Our question is which of 9 crystals of space group Imm2 has a Young's modulus equal to 46.1 GPa, within a tolerance of 5.0 GPa. We answer it by calculating one candidate at a time, with PET-OMat-S in UPET. Before we begin, it is helpful to see the volume per atom of each candidate. The values in the table come from earlier calculations.

```json
[
  {"candidate": "Ta5NbN6", "volume per atom (Å³)": 11.6},
  {"candidate": "GaIn4SbAs4", "volume per atom (Å³)": 29.7},
  {"candidate": "Ti3TaAl8", "volume per atom (Å³)": 16.0},
  {"candidate": "Si3Ge10Sn3", "volume per atom (Å³)": 25.4},
  {"candidate": "AlGa2In5As2N6", "volume per atom (Å³)": 17.0},
  {"candidate": "TiNb3N2", "volume per atom (Å³)": 13.7},
  {"candidate": "Zn2HgTe3", "volume per atom (Å³)": 31.8},
  {"candidate": "Mg2HgTe3", "volume per atom (Å³)": 35.3},
  {"candidate": "InFe2Pb", "volume per atom (Å³)": 18.9}
]
```

Earlier results for crystals of space group Imm2 show that those with a larger volume per atom mostly have a lower Young's modulus. We use this trend to guide our choice.

To begin with, we calculate GaIn4SbAs4 and find a Young's modulus of 65.5 GPa. This is too high, so we next choose a crystal with a larger volume per atom: Zn2HgTe3, whose volume per atom is 31.8 Å³. It gives 48.2 GPa. This is the crystal we were looking for, and the search ends here after two runs.